One at a time, candidates from 10 crystals of space group P4/mmm are calculated with PBE+D3(BJ) in VASP 6.6.1, until one shows a Fermi velocity of 4.610 ×10⁵ m/s within 0.400 ×10⁵ m/s. The following values of volume per atom come from earlier calculations on the candidates.

```
candidate	volume per atom (Å³)
AlCuO2	10.49
CuAgF2	13.60
CuCl2	24.97
AuSe3	21.50
NaCuF2	11.91
CuBr2	29.64
GaCuS2	15.42
AgSe3	21.51
CuI2	37.39
LiCuF2	10.53
```

Earlier results for crystals of space group P4/mmm show that those with a larger volume per atom mostly have a higher Fermi velocity. This guides the choice of the next candidate.

First, CuCl2 is calculated. Its Fermi velocity is 4.181 ×10⁵ m/s.

To bring the value up, a crystal with a larger volume per atom is chosen: CuBr2, at 29.64 Å³. It gives 4.661 ×10⁵ m/s.

This crystal is the one that was looked for, so the search ends after two runs.